Target ionisation energy among films that contain nitrogen

Among 13 films that contain nitrogen, we search for one with an ionisation energy of 5.30 eV, within 0.10 eV. Candidates are calculated one at a time with PBEsol in Quantum ESPRESSO 7.5.

From earlier calculations, the candidates have the following mean nearest-neighbour distances.

```
candidate,crystal structure,film,mean nearest-neighbour distance (Å)
ScGaN2(010),Pmc2_1,5.9 Å,1.9751
NaN3(100),C2/m,17.7 Å,1.5033
YScN2(110),P4/mmm,9.4 Å,2.2292
InAlN2(010),Pna2_1,10.0 Å,1.9173
SiGeN2O(010),Cc,5.6 Å,1.6758
In2SbN(11-20),R3m,3.9 Å,2.2541
InN(10-10),wurtzite,6.1 Å,2.0630
ZnGeN2(010),P2_1/c,9.6 Å,1.8611
YSc2N3(010),Immm,6.9 Å,2.2383
Al2B2PN3(010),Cm,6.7 Å,1.5992
Y2ScInN4(11-20),R3m,6.7 Å,2.1572
Sr2CN2Cl2(100),C2/m,4.8 Å,2.0038
GaInN2(11-20),P3m1,8.4 Å,1.9579
```

Among films that contain nitrogen, a larger mean nearest-neighbour distance has mostly gone with a lower ionisation energy in earlier results. The search uses this as a guide.

The search begins with In2SbN(11-20), at 4.97 eV. This is too low, so a crystal with a smaller mean nearest-neighbour distance is next: Y2ScInN4(11-20), at 2.1572 Å. It gives 3.63 eV. The result for Y2ScInN4(11-20) runs against the rule of thumb and away from the target, showing that more than the mean nearest-neighbour distance counts. The search goes on. To raise the result, SiGeN2O(010) is chosen for its smaller mean nearest-neighbour distance of 1.6758 Å. It gives 6.40 eV. The last two results, joined by a straight line, point to a mean nearest-neighbour distance of about 1.8670 Å. The nearest candidate left is ZnGeN2(010) (1.8611 Å), which gives 5.87 eV. Linear estimation from the last two results suggests a mean nearest-neighbour distance near 2.0604 Å. Among the remaining crystals, InN(10-10) with 2.0630 Å is closest and gives 5.24 eV. The result meets the target of 5.30 eV within tolerance, and the search ends with this crystal after five runs.